Here the search runs over 9 films with (110) faces: the aim is an electron affinity of 3.6 eV, within 0.1 eV, and each candidate is calculated on its own with PBE0@PBE in GPAW 26.7.0. The structures used here come from an earlier relaxation with PBE, a different method from the one used for the values. Here are the candidates alongside their band gap, as found in earlier calculations.

```
candidate       crystal structure                     film  band gap (eV)
LiZnP(110)           half-Heusler                   10.2 Å            2.6
GaSb(110)                       –  11 Å, Sb at the surface            1.6
ZrSiO4(110)              I4_1/amd                    9.4 Å            7.0
Al5Sb2As3(110)                  –  10 Å, Sb at the surface            1.5
SrCa2F6(110)                    –   10 Å, F at the surface            9.2
Na2HgO2(110)               I4/mmm                    9.8 Å            4.2
HfSiO4(110)                 F-43m                    5.8 Å            3.4
ZnO(110)              zinc blende                    6.5 Å            3.7
LiSi2N3(110)                    –   9 Å, Li at the surface            5.7
```

The choice is guided by what earlier results show for films with (110) faces: those with a larger band gap mostly have a smaller electron affinity.

First up is SrCa2F6(110): its electron affinity comes out at 0.8 eV.

That is too low, so the next candidate should have a smaller band gap: HfSiO4(110), with 3.4 eV. It gives 3.7 eV.

This is the crystal being sought, so the search ends here.